Memo: which of the crystals that contain tin meets the wanted band gap

Out of 10 crystals that contain tin, I want one whose band gap comes to 4.48 eV within 0.20 eV. The calculations use CAM-B3LYP in VASP 6.6.1, and I do them for one candidate at a time. The crystal structures were relaxed beforehand with HSE06. The mean atomic mass of each candidate is known in advance, as listed here.

| candidate | mean atomic mass (u) |
|---|---|
| Si5SnN8 (Pm) | 26.51 |
| MgIn2SnAs4 (Aem2) | 84.04 |
| MgIn2SnAs4 (P1) | 84.04 |
| MgIn2SnAs4 (I-4) | 84.04 |
| GeSnO4 (I-4) | 42.56 |
| ZnSnO3 (Amm2) | 46.42 |
| Sn3N4 (P6_3/m) | 58.88 |
| MgIn2SnAs4 (I-42m) | 84.04 |
| SiSn5N8 (Pm) | 52.41 |
| Si3Sn3N8 (Pm) | 39.46 |

Earlier results for crystals that contain tin show that those with a higher mean atomic mass mostly have a smaller band gap. This relation guides the choice among the candidates.

1. The first calculation, for GeSnO4, gives a band gap of 7.73 eV.
2. That is too high, so the next candidate should have a higher mean atomic mass. I chose MgIn2SnAs4 (Aem2), whose mean atomic mass is 84.04 u. It gives 3.02 eV.
3. Below the target, so next comes Sn3N4, whose mean atomic mass is lower at 58.88 u. It gives 4.45 eV.

This is the crystal I was looking for, so the search ends here.